**Solution: choosing the strain along [110] under uniaxial stress that gives Ba4ScTa2SbO12 (P4/mmm) its wanted density**

For Ba4ScTa2SbO12 (P4/mmm), find the strain along [110] under uniaxial stress at which the density comes to 6.992 g/cm³ within 0.007 g/cm³. Each run is a calculation with SevenNet-0 in SevenNet. Runs can be done only at -2, -1, 0, +1 and +2 %.

Run one is made at 0 % and gives 7.029 g/cm³.

So far the result is too high, and stretching a crystal usually lowers its density. This points to +1 % as the next setting. It gives 6.994 g/cm³. Here the result meets the target of 6.992 g/cm³ within the tolerance, and the search is finished.